# Searching among crystals that contain zinc for a crystal with a chosen longitudinal speed of sound

Which of 9 crystals that contain zinc has a longitudinal speed of sound of 3.46 km/s, to within 0.10 km/s? The longitudinal speed of sound is calculated for one candidate after another with PBEsol in SIESTA 5.4.2.

Each candidate's mean nearest-neighbour distance, taken from earlier calculations, appears in the following table.

```
candidate            mean nearest-neighbour distance (Å)
LaZn (CsCl type)                                  3.1926
Li4Zn4Sb3P (P-43m)                                2.5766
ZnHgSe2 (P6_3mc)                                  2.5329
ZnCd3Te3Se (R3m)                                  2.6014
Zn2Cd2GeSnO8 (Pmm2)                               2.0001
TiZn3 (Cu3Au type)                                2.7162
ZnS (rock salt)                                   2.5073
Zn2NiCuS8 (P-1)                                   2.1907
NaZn3 (Cu3Au type)                                2.8568
```

Guiding the choice is a rule from earlier results for crystals that contain zinc: as mean nearest-neighbour distance rises, longitudinal speed of sound mostly falls.

A first calculation on Zn2Cd2GeSnO8 yields 5.62 km/s.

Since the result is above the target, TiZn3 is chosen next for its larger mean nearest-neighbour distance of 2.7162 Å. Its result is 5.50 km/s.

Too high. Next is LaZn, whose mean nearest-neighbour distance of 3.1926 Å is larger, with a result of 3.53 km/s.

The target is reached with LaZn, at 3.53 km/s. In total, three runs were needed.